# Finding the strain along [001] under uniaxial stress that gives Sr2CuO4 (I4/mmm) a chosen density

Our task is to find the strain along [001] under uniaxial stress at which Sr2CuO4 (I4/mmm) has a density of 5.84 g/cm³, within 0.01 g/cm³. Calculations with LDA, run in VASP 6.6.1, will answer it. Only the settings -3, -1.5, 0, +1.5 and +3 % are open to calculation, and no values in between can be tried.

The search opens with a run at 0 %, which gives 5.79 g/cm³.

So far the value is too low. Physics gives a clear hint here: stretching a crystal usually lowers its density. Following that hint, we move to -1.5 % and obtain 5.84 g/cm³. That is close enough to the target of 5.84 g/cm³, so we stop.